For Zn5TeS4 (I-4m2) we seek the biaxial strain in the (001) plane that brings its volume per atom to 21.77 Å³, allowing a tolerance of 0.01 Å³. The calculations are run with Stillinger-Weber in LAMMPS 22 Jul 2025. We are restricted to the settings 0, +0.5, +1 and +1.5 %, since runs are possible at these and at no others.

At 0 % the calculation gives 21.68 Å³. Our value is too low at this stage. Since stretching a crystal usually gives it more volume, the next setting to try is +1 %, and it gives 21.82 Å³. Drawing a straight line through the two most recent results, we expect the target near +0.64 %. We therefore run at +0.5 %, the closest setting to hand, and obtain 21.75 Å³. The neighbouring settings +0.5 % and +1 % give results on either side of the target of 21.77 Å³, and neither is within the tolerance. Of the two, +0.5 % comes closer, with 21.75 Å³. If the result varied linearly between them, the target would be reached at about +0.64 %.